This section follows a search among 12 crystals that contain lead for a formation energy of -1.44 eV/atom, within 0.08 eV/atom, in which the candidates are calculated one at a time with r2SCAN in VASP. The volume per atom of each candidate is already known from earlier calculations and is listed in the following table.

```
candidate            volume per atom (Å³)
Ca2PbO4 (I4/mmm)                     15.2
Pb3As2O8 (C2)                        15.4
Nb2SnPb3O9 (Cm)                      15.2
Zn2PbTe2Se (Imm2)                    31.8
ZrHf2Pb3O9 (P4/mmm)                  14.1
BaSr2PbO (P4/mmm)                    29.9
ZnCu2PbTe4 (Aem2)                    29.6
SnPb2Te2Se (Imm2)                    32.5
Rh3Pb2S2 (R-3m)                      19.1
Si7Ge3Pb2 (Cm)                       23.3
CaRu2PbO6 (I-42m)                    12.0
HgPbTeS (Pmm2)                       30.4
```

The candidates are chosen with a rule drawn from earlier results for crystals that contain lead, in which those with a larger volume per atom have mostly shown a higher formation energy. A first calculation, for Zn2PbTe2Se, gives -0.48 eV/atom. This is too high, so a crystal with a smaller volume per atom comes next: Si7Ge3Pb2, whose volume per atom is 23.3 Å³. It gives 0.20 eV/atom. The result for Si7Ge3Pb2 has moved away from the target, against the rule of thumb, so the volume per atom cannot be all that counts. The search nevertheless goes on. Since the result exceeds the target, we turn to a smaller volume per atom and take CaRu2PbO6, with 12.0 Å³, which gives -1.61 eV/atom. On a linear estimate from the last two results, the target corresponds to a volume per atom of roughly 13.1 Å³. The closest remaining candidate is ZrHf2Pb3O9, at 14.1 Å³, which yields -2.79 eV/atom. The result for ZrHf2Pb3O9 departs from the target, against the rule of thumb, which makes clear that the volume per atom is not all that counts. The search proceeds nonetheless. To raise the result, a crystal with a larger volume per atom is chosen, namely Rh3Pb2S2 at 19.1 Å³, and it yields -0.47 eV/atom. A linear estimate through the last two points gives a volume per atom of about 17.0 Å³ for the target. The remaining candidate closest to this is Pb3As2O8, with 15.4 Å³, and the calculation gives -1.49 eV/atom. With this value inside the tolerance, the crystal in question has been found.